Calculations with PBE, carried out in GPAW 26.7.0, were used to determine the pressure at which the lattice parameter a of ScB2 (P6/mmm) equals 3.126 Å within 0.001 Å. Results exist for the settings 0, 1.5, 3 and 6 GPa only. Intermediate settings were not computed.

Starting at 0 GPa, the value obtained is 3.140 Å.

As pressure usually shortens the lattice parameters, and the value obtained so far was too high, the search continued with 3 GPa. The result was 3.126 Å.

The result is close enough to 3.126 Å, so no further runs are needed. The search took two runs.